### Volume per atom of Ti4FeS8 (C2/m) as a function of pressure

A target volume per atom of 15.321 Å³, with a tolerance of 0.080 Å³, is set for Ti4FeS8 (C2/m). The required pressure is located by calculations with CHGNet 0.3.0 in the chgnet package. Runs are restricted to 0, 2.5, 5 and 10 GPa.

At 0 GPa, a value of 16.916 Å³ is obtained in the first run.

The value obtained so far is too high. Since pressure lowers the volume per atom, 2.5 GPa was run next, and 16.408 Å³ was obtained.

A straight-line estimate through the last two points gives about 7.8 GPa. The nearest available setting is 10 GPa, and it yields 15.309 Å³.

The tolerance is met, and the search is concluded after three runs.

All runs are reported below in the sequence in which they were performed.

| pressure (GPa) | volume per atom (Å³) |
|---|---|
| 0 | 16.916 |
| 2.5 | 16.408 |
| 10 | 15.309 |